## Selecting from crystals that contain indium by minimum optical phonon frequency

This record asks which of 10 crystals that contain indium has a minimum optical phonon frequency of 126.4 cm⁻¹, to within 2.0 cm⁻¹. The minimum optical phonon frequency is calculated for one candidate at a time with PBEsol in the unnamed plane-wave code.

Earlier calculations give the following values of bulk modulus for the candidates:

```
candidate         bulk modulus (GPa)
In5SbAsP3 (R3m)                 57.7
In5Sb2P3 (Imm2)                 54.7
Ga2InSb3 (I-4m2)                48.0
In7AsP6 (Cm)                    65.1
Y4InAgHg2 (R-3m)                71.5
Ga2InN3 (Imm2)                 167.8
AlIn4As5 (R3m)                  58.1
InBP2 (R3m)                     86.4
In3As2P (Cmc2_1)                58.1
GaIn3 (Cmmm)                    46.5
```

Among crystals that contain indium, a higher bulk modulus has mostly gone with a higher minimum optical phonon frequency in earlier results. The search used this as a guide.

1. First candidate: In3As2P, 41.5 cm⁻¹.
2. Too low. Moving to a higher bulk modulus, the search takes Ga2InN3, at 167.8 GPa, which returns 125.5 cm⁻¹.

This crystal is therefore the one sought, and the search ends here.